### Pressure needed for Si5GeC6 (P3m1) to reach a target lattice parameter a

The task was to find the pressure at which the lattice parameter a of Si5GeC6 (P3m1) reached 3.121 Å, within 0.001 Å. This was determined with PBE calculations in VASP 6.6.1. No runs could be made outside the settings 0, 2, 4 and 6 GPa.

The starting point was 4 GPa. The result was 3.102 Å.

It was known that pressure usually shortens the lattice parameters. As the current value was too low, the search moved to 0 GPa, which gave 3.121 Å. The result met the target of 3.121 Å within the tolerance, so no further runs were made.